Using LAMMPS 22 Jul 2025 with EAM, I determine at which strain along [100] under uniaxial stress the volume per atom of FeNi (P4/mmm) is 10.36 Å³, to within 0.01 Å³. The protocol allows runs at -1.5, 0, +1.5 and +3 % and at no other settings.

At 0 %, the first calculation yields 10.32 Å³. The result so far is too low. Since stretching a crystal usually gives it more volume, I move to +3 %, which gives 10.40 Å³. Drawing a straight line through the last two runs puts the target at roughly +1.5 %. I take +1.5 %, the nearest available, and get 10.36 Å³. With this the target is met, and I close the search after three runs.